We seek the biaxial strain in the (110) plane that brings the volume per atom of CoNi3Cu8 (Pm-3m) to 13.444 Å³, within 0.020 Å³, using SevenNet-l3i5 calculations in SevenNet. Only the settings -3.6, -2.4, -1.2 and 0 % are available for calculation.

At 0 %, the first run gives 13.611 Å³.

It is known that stretching a crystal usually gives it more volume. With the value too high, the search moves to −1.2 %, which gives 13.560 Å³.

Estimate (straight line, last two runs): −3.9 %. Available setting closest to it: −3.6 %, with 13.287 Å³.

The linear estimate is about −2.2 %, and the nearest setting available is −2.4 %. It gives 13.444 Å³.

This is close enough to the target, and the search ends here after four runs.